Among 10 crystals of space group Amm2, which reaches a transverse speed of sound of 5.539 km/s to within 0.100 km/s? UPET 0.3.1 calculations with PET-OMAD-S+D3(BJ), one candidate at a time, will tell.

The volume per atom of each candidate is known from earlier calculations:

| candidate | volume per atom (Å³) |
|---|---|
| Ga4As3P | 21.4 |
| AlGa3BiAs3 | 24.0 |
| Ga4In4As3P5 | 22.9 |
| AlGa3SbAs3 | 23.4 |
| Al4As3P | 21.6 |
| Al4AsP3 | 20.5 |
| Sc2Al3GaN6 | 9.3 |
| Zn2Cu4SiGeSe8 | 20.4 |
| Al2B2AsP3 | 15.8 |
| In4As3P | 26.7 |

In earlier results for crystals of space group Amm2, volumes per atom and transverse speeds of sound mostly move in opposite directions: a larger volume per atom, a lower transverse speed of sound. The selection follows this trend.

First run: Ga4As3P, giving 2.756 km/s. Below the target. Next is Sc2Al3GaN6, whose volume per atom is smaller at 9.3 Å³, with a result of 6.059 km/s. Above the target. Next is Al2B2AsP3, whose volume per atom is larger at 15.8 Å³, with a result of 4.215 km/s. After three runs, the search ends without a match. The results so far and the search rule place the wanted volume per atom between 9.3 Å³ and 15.8 Å³, but none of the untried candidates falls in that range. The closest result was that of Sc2Al3GaN6, at 6.059 km/s.